At what pressure does the mean nearest-neighbour distance of ZrNb5N6 (R32) reach 2.206 Å, within 0.001 Å? To be settled by PBE calculations in SIESTA. The available settings are 0, 1.5, 3 and 6 GPa. No runs are possible between or beyond them.

First run at 0 GPa: 2.210 Å.

1.5 GPa next, because the value is too high and pressure usually brings the atoms closer together. Result: 2.206 Å.

This is close enough to 2.206 Å, so the search ends here, after two runs.